For LiMgSn (half-Heusler), we are looking for the strain along [111] under uniaxial stress that gives a Fermi velocity of 8.65 ×10⁵ m/s within 0.01 ×10⁵ m/s. Each run is an SCAN calculation in VASP. The available settings are 0, +1, +2 and +3 %, and nothing in between can be run.

First up is the run at 0 %, which gives 8.87 ×10⁵ m/s. A value that is too high from the very end of the range narrows things down to one side. Our next run therefore used +2 %, and it returned 8.72 ×10⁵ m/s. A linear estimate from the last two runs points to about +2.9 %. The nearest available setting is +3 %, and it gives 8.65 ×10⁵ m/s. This is close enough to the target of 8.65 ×10⁵ m/s, and we stop after three runs.

For reference, the full set of runs follows in the order they were carried out.

```
strain (%)  mean Fermi velocity (×10⁵ m/s)
0                                     8.87
2                                     8.72
3                                     8.65
```